Target: a density of 2.73 g/cm³ for Mg14SnSb (Amm2), with a tolerance of 0.01 g/cm³. The setting to vary is the biaxial strain in the (001) plane, and the calculations use PBEsol in VASP 6.6.1. We can only run the calculations at -2.4, -1.6, -0.8 and 0 %.

The first run, at 0 %, gives 2.65 g/cm³. The current value is too low. From physics, stretching a crystal usually lowers its density. That points us to −0.8 %, and the run gives 2.68 g/cm³.

A linear estimate based on the last two runs gives −2.13 %. Next is −2.4 %, the closest available setting, with a result of 2.73 g/cm³. The run at −2.4 % gives 2.73 g/cm³, which meets the target of 2.73 g/cm³. The search ends here after three runs.